This section determines which strain along [100] under uniaxial stress brings the volume per atom of W2Si3Ge (Amm2) to 13.602 Å³ within 0.020 Å³, using r2SCAN in VASP. Calculations are available only at -2.4, -1.2, 0, +1.2 and +2.4 %.

The initial run is made at 0 % and gives 13.832 Å³. So far the value is too high. It is known that stretching a crystal usually gives it more volume. The next run accordingly used -1.2 % and obtained 13.712 Å³. A straight line through the last two runs reaches the target at about -2.3 %. The nearest available setting is -2.4 %, which gives 13.595 Å³. The value falls within the tolerance, which ends the search after three runs.